Finding the thickness of a hydrogen-capped film with (110) faces at which SiGe (zinc blende) reaches a wanted ionisation energy

We look for the thickness of a hydrogen-capped film with (110) faces at which SiGe (zinc blende) has an ionisation energy of 4.902 eV (to within 0.030 eV), using HSE06 in VASP 6.6.1. The crystal structures were relaxed beforehand with PBEsol. Runs can be performed at 3.9, 5.9, 7.9 and 9.8 Å, but not at any intermediate setting.

At 3.9 Å, the first result is 5.448 eV. A value that is too high at an end setting leaves only one direction open. Moving that way, we try 5.9 Å next and find 5.130 eV. Going further in the same direction, to 7.9 Å, yields 4.991 eV. We moved in the right direction but fell short, and try 9.8 Å next. It gives 4.919 eV. The run at 9.8 Å gives 4.919 eV and meets the target, so the search ends after four runs.